Calculations with PBE in Elk 10.4.9 are used to find, among 14 crystals that contain phosphorus, one with a band gap of 0.42 eV within 0.06 eV. Each calculation treats a single candidate. Known values of the mean atomic mass for the candidates are as follows.

| candidate | structure | mean atomic mass (u) |
|---|---|---|
| ScP | rock salt | 37.97 |
| BaPbP | P-6m2 | 125.17 |
| In4PN3 | P-43m | 66.53 |
| Ca3PN | Pm-3m | 33.04 |
| AlIn2P3 | I-4m2 | 58.26 |
| Al3AsP2 | P3m1 | 36.30 |
| Al2AsP | P-4m2 | 39.96 |
| Al3As2P | I-4m2 | 43.63 |
| GaP | zinc blende | 50.35 |
| GaInP2 | R3m | 61.62 |
| Sr2ZnP2 | Ibam | 60.51 |
| Ga2In2As3P | C2 | 78.10 |
| Al2AsP | P2_1/m | 39.96 |
| Al3InSb2P2 | Pmm2 | 62.65 |

For crystals that contain phosphorus, previous calculations indicate that the band gap is mostly smaller where the mean atomic mass is higher. The candidates are selected on this basis.

Starting with Al2AsP (P-4m2), one obtains 1.27 eV. The result exceeds the target. The next candidate is therefore In4PN3, whose mean atomic mass is higher at 66.53 u. Its result is 0.00 eV. Joining the two most recent results by a straight line indicates a mean atomic mass of about 57.74 u. Among those left, AlIn2P3 (58.26 u) lies nearest and gives 1.15 eV. By a linear estimate, the target corresponds to a mean atomic mass of about 63.51 u. The candidate nearest to this, Al3InSb2P2 at 62.65 u, yields 0.42 eV. The crystal thus meets the target of 0.42 eV, and no further candidate is examined.